Using rVV10 in the unnamed code, we calculate the formation energy of 8 crystals of space group Cm that contain selenium one at a time until one reaches −0.3377 eV/atom, within 0.0200 eV/atom. We already know the volume per atom of each candidate from previous calculations. The values are as follows.

| candidate | volume per atom (Å³) |
|---|---|
| Si2Pb2Te3Se3 | 29.282 |
| Ge2Pb2Te3Se3 | 29.621 |
| Sn2TeSeS2 | 26.932 |
| W2Mo2Te5Se2S | 24.265 |
| Ga4Te5Se | 28.816 |
| Sc4Te2Se3S | 25.633 |
| ReMo3Se2S6 | 19.161 |
| Sn2Pb2Te3Se3 | 31.450 |

Earlier results for crystals of space group Cm that contain selenium show that those with a larger volume per atom mostly have a higher formation energy. We use this to guide the choice.

Our first choice, Si2Pb2Te3Se3, yields −0.1236 eV/atom.

We need a lower value, so we choose Sn2TeSeS2, with a smaller volume per atom of 26.932 Å³. Its result is −0.2929 eV/atom.

Joining the last two results with a straight line, we expect the target near a volume per atom of 26.310 Å³. The nearest candidate left is Sc4Te2Se3S, with 25.633 Å³. It yields −1.5219 eV/atom.

With a target of −0.3377 eV/atom, the results and the search rule bound the volume per atom below by 25.633 Å³ and above by 26.932 Å³. No untried candidate lies within these bounds, so the search stops after three runs without a result. The closest result is that of Sn2TeSeS2, −0.2929 eV/atom.